At which share of Sr replaced by Ca does the lattice parameter a of Sr2InPd2 (C2/c) reach 10.24 Å, within 0.01 Å? Calculations with PBEsol in VASP 6.6.1 are used to answer this question. Calculations are available only at the following settings: 0, 25, 50, 75 and 100 %.

At 75 %, the starting point, the calculation returns 10.10 Å. This is too low, and a single run does not show which way to go, so a second run is made at 100 %. It gives 10.04 Å. A straight line through the previous two results meets the target at approximately 17 %. Running at the nearest available setting, 25 %, gives 10.24 Å. The result falls within the tolerance, which concludes the search.